Our aim was to locate the biaxial strain in the (001) plane at which Cu3Ag3Sn2 (Pmm2) has a strain normal to the plane of -2.54 %, allowing a deviation of 0.30 %, and we did this through a series of PET-OMAD-S calculations in UPET. Our runs are restricted to -2, -1, +1 and +2 %, which means any answer must come from among these points.

A first run at -1 % yielded 1.35 %.

The value obtained so far was too high, and since a crystal that is stretched in a plane usually gets thinner across it, the search moved to +2 %, which gave -2.51 %. That is close enough to the target of -2.54 %, and no further runs were needed.